We have 12 copper vacancies in crystals that contain oxygen and want one whose defect formation energy is 0.6 eV, give or take 0.1 eV. We calculate the defect formation energy for one candidate after another with PET-OMat-S in UPET. The table below collects the outward shift of the neighbours of each candidate, as earlier calculations give it.

```
candidate   crystal structure                                      defect  mean outward shift of neighbours (Å)
InCu7O4                  P2/m  Cu vacancy (site 4 of 4), cell of 23 atoms                                  0.06
CuAgPO4                P2_1/c                Cu vacancy, cell of 27 atoms                                  0.25
Al2CuO4                  Imma                Cu vacancy, cell of 27 atoms                                  0.09
AlInCu2O4                Pnnm                Cu vacancy, cell of 31 atoms                                  0.06
GaInCu2O4               P-3m1                Cu vacancy, cell of 31 atoms                                  0.07
Na2Cu2TeO6               C2/m                Cu vacancy, cell of 32 atoms                                  0.24
Ga3InCu4O8               P2/m  Cu vacancy (site 1 of 2), cell of 31 atoms                                  0.06
Na3CuO2                  Ibam                Cu vacancy, cell of 23 atoms                                  0.43
Cu2O                    Pn-3m                Cu vacancy, cell of 23 atoms                                 -0.16
Ba2CuSeO2              P4/mmm                Cu vacancy, cell of 23 atoms                                  0.19
Cu7AgO4                  P2/m  Cu vacancy (site 2 of 4), cell of 23 atoms                                 -0.07
GaIn3Cu4O8              P-3m1  Cu vacancy (site 2 of 2), cell of 47 atoms                                  0.09
```

If we look at earlier results for copper vacancies in crystals that contain oxygen, a larger outward shift of the neighbours mostly comes with a higher defect formation energy. We choose the next candidate with that in mind.

1. Our first calculation, for the Cu vacancy in CuAgPO4, gives a defect formation energy of 1.7 eV.
2. Too high. We move to a smaller outward shift of the neighbours and take the Cu vacancy in Cu7AgO4, whose outward shift of the neighbours is -0.07 Å. It gives 0.6 eV.

This crystal meets 0.6 eV, and we need to look no further.